Identifying a crystal with a specified maximum zone-centre phonon frequency without LO shift among crystals of space group P-3m1

The aim was to find which of 12 crystals of space group P-3m1 has a maximum zone-centre phonon frequency without LO shift of 220.68 cm⁻¹, within 3.00 cm⁻¹. Candidates were calculated one after another using EAM in LAMMPS 22 Jul 2025. Earlier calculations provide the mean nearest-neighbour distance for every candidate. These values are given in the following table.

| candidate | mean nearest-neighbour distance (Å) |
|---|---|
| Ta3Cu2 | 2.573 |
| AlCu2Pt | 2.619 |
| TaMo2 | 2.758 |
| Fe8Ni3Pt | 2.525 |
| TaAl | 2.870 |
| CoNi2 | 2.492 |
| Ta4W5 | 2.758 |
| Ni5Pd | 2.509 |
| Fe3Co2Ni | 2.454 |
| Fe3Co2Pt | 2.440 |
| WMo2 | 2.731 |
| Fe3Co2Pd | 2.466 |

Earlier results for crystals of space group P-3m1 show that those with a larger mean nearest-neighbour distance mostly have a lower maximum zone-centre phonon frequency without LO shift. This trend guides the choice of candidates.

AlCu2Pt was calculated first and gave a maximum zone-centre phonon frequency without LO shift of 279.42 cm⁻¹. Since the value was above the target, we chose a crystal with a larger mean nearest-neighbour distance. The choice was TaAl, at 2.870 Å, which gave 219.27 cm⁻¹. It is therefore the crystal that was looked for. The search required two runs.